**Tuning the density of ScAlO3 (C2/m) through the biaxial strain in the (001) plane**

The aim is to find the biaxial strain in the (001) plane at which the density of ScAlO3 (C2/m) reaches 3.51 g/cm³ within 0.01 g/cm³. Each run uses PBEsol in GPAW. Only the settings -1.6, -0.8, 0, +0.8 and +1.6 % are available for calculation.

The search starts at 0 %, which gives 3.54 g/cm³. The last result was too high. The relevant physical fact is that stretching a crystal usually lowers its density. Accordingly, +1.6 % was chosen next. This run gave 3.47 g/cm³. A linear estimate from the last two runs places the target near +0.69 %. The run at +0.8 %, the nearest available setting, gives 3.51 g/cm³. The target is met within the tolerance. The search ends with this run.

All runs described above are collected in the following table in chronological order.

```
strain (%),density (g/cm³)
0,3.54
1.6,3.47
0.8,3.51
```